Runs with PBE in the unnamed code search for the biaxial strain in the plane normal to [001] that brings the volume per atom of TiO2 (anatase) to 11.64 Å³, within 0.01 Å³. The available settings are -3, -2.4, -1.8, -1.2, -0.6 and 0 %, and nothing in between can be run.

At 0 %, the first result is 11.67 Å³.

Current value: too high. It is known that stretching a crystal usually gives it more volume. Accordingly, -1.8 % comes next and gives 11.57 Å³.

By a linear estimate, the target lies near -0.54 %. The next run uses the nearest setting, -0.6 %, and returns 11.63 Å³.

Close enough to 11.64 Å³. The search stops after three runs.